For Mo (bcc), the share of Mo replaced by W giving a density of states near the Fermi level of 0.533 states/eV per atom, with a tolerance of 0.008 states/eV per atom, was searched for. The calculations were carried out at the PBE level using VASP 6.6.1. For this search, computations are limited to the settings 0, 25, 50, 75 and 100 %.

A first calculation was made at 0 %, yielding 0.649 states/eV per atom.

A value above the target was obtained in the first run, which used a setting at one end of the range. The search is therefore continued on the one remaining side, with 25 %. The result is 0.595 states/eV per atom.

Drawing a straight line through the last two points yields about 54 % for the target. The next run was therefore performed at 50 %, giving 0.536 states/eV per atom.

This lies within the tolerance, and the search is ended.